The objective was a volume per atom of 11.24 Å³ (tolerance 0.01 Å³) for ZrHf3O8 (P-4m2), adjusted through the biaxial strain in the (100) plane. Runs were done in VASP with PBE. Only the settings -1.5, -1, -0.5 and 0 % were available for runs.

Run one was done at 0 % and gave 11.30 Å³. Because stretching a crystal usually gives it more volume, and because the value so far was too high, the search continued with -0.5 %. This run gave 11.23 Å³. The tolerance was met, and the search ended here.